Calculations with MACE-MPA-0 in MACE 0.3.16 are used to find the pressure that brings the density of ZrHf2MoN4 (P4mm) to 10.88 g/cm³ within 0.01 g/cm³. Calculations are available only at the following settings: 0, 2, 4 and 6 GPa.

The search begins at 0 GPa, which gives 10.80 g/cm³. With the result too low, the next setting is chosen on the side indicated by physics: pressure raises the density. The run at 2 GPa returns 10.87 g/cm³. The result agrees with the target of 10.88 g/cm³ within the tolerance, so no further runs are needed.